Screening crystals that contain gallium for a given minimum direct gap

Which of 9 crystals that contain gallium has a minimum direct gap of 2.083 eV, within 0.050 eV? To answer this, the minimum direct gap is computed with r2SCAN, using VASP 6.6.1, for one candidate at a time. The crystal structures were relaxed beforehand with a different method, PBE+D3(BJ). The table lists each candidate together with its mean atomic mass, which is already known.

```
candidate,structure,mean atomic mass (u)
AlGaIn4Se3S3,Cm,74.1
GaInSe2,P-3m1,85.6
GaTe,P6_3/mmc,98.7
Ga2TeSe,P-6m2,86.5
Ga2S3,P-3m1,47.1
GaS,P6_3/mmc,50.9
GaInTeSe,Cm,97.8
GaInSe2,P-6m2,85.6
GaB5P2N4,Cm,20.1
```

The choice is guided by earlier results for crystals that contain gallium, in which a higher mean atomic mass was mostly accompanied by a smaller minimum direct gap. The search begins with GaTe, and the calculation gives 0.980 eV. This is too low, so the next candidate should have a lower mean atomic mass: GaS, with 50.9 u. It gives 2.063 eV. This crystal meets the target of 2.083 eV within the tolerance, and the search ends after two runs.